The aim is to find, among 10 crystals that contain nitrogen, one with a maximum zone-centre phonon frequency without LO shift of 276.07 cm⁻¹ within 20.00 cm⁻¹. Candidates are calculated one at a time with MACE-MPA-0 in MACE.

Known values of the mean atomic mass for the candidates are as follows.

```
candidate	mean atomic mass (u)
AlPN2 (R3m)	21.5
Au3N (ReO3 type)	151.2
ZrWN (P3m1)	96.4
AlGa3Sb2N2 (Cm)	63.5
YGaIn2N4 (Pm)	55.5
SrSn6N8 (Imm2)	60.8
YGa3N4 (Cmmm)	44.3
La3Ge2N3O4 (Immm)	55.7
Ta5Cr2WN8 (C2/m)	81.5
Ba6TeCN2 (P-6m2)	99.2
```

Previous calculations on crystals that contain nitrogen show a tendency for the maximum zone-centre phonon frequency without LO shift to be lower when the mean atomic mass is higher, and this informs the selection.

The first candidate is YGaIn2N4, whose maximum zone-centre phonon frequency without LO shift comes out as 565.83 cm⁻¹. As the value is above the target, Ba6TeCN2 is tried next, having a higher mean atomic mass (99.2 u). It yields 352.29 cm⁻¹. This is too high, so a crystal with a higher mean atomic mass is taken next: Au3N, whose mean atomic mass is 151.2 u. It gives 273.27 cm⁻¹. This matches the target of 276.07 cm⁻¹ within the tolerance, so the search is complete.